The Debye temperature is to be calculated, candidate by candidate, for 9 crystals that contain carbon until one matches 610 K within 10 K. All runs use PET-OMAD-S in UPET 0.3.1.

The candidates and their volume per atom, as obtained in earlier calculations, are:

```
candidate        volume per atom (Å³)
Zr2Ta2CN (P3m1)                  14.7
VMoC2 (P-3m1)                     9.6
Si2SnC (Pmm2)                    17.4
HfSiC2 (P-4m2)                   12.9
Sc3SnC (Pm-3m)                   18.0
Ta3NbC4 (Pmmm)                   11.0
TiTaC2 (R-3m)                    10.4
HfNb5C3N3 (Cm)                   11.0
V4AsPC2 (P-3m1)                  11.2
```

Guided by earlier results for crystals that contain carbon, in which the Debye temperature is mostly lower where the volume per atom is larger, the search proceeds accordingly. First, Ta3NbC4 is calculated, yielding 508 K. Since the value lies below the target, we choose VMoC2, a crystal with a smaller volume per atom (9.6 Å³). It returns 840 K. A linear estimate from the last two results places the target near a volume per atom of 10.6 Å³. The closest remaining candidate, TiTaC2 at 10.4 Å³, yields 609 K. The search concludes with this crystal, which matches the target.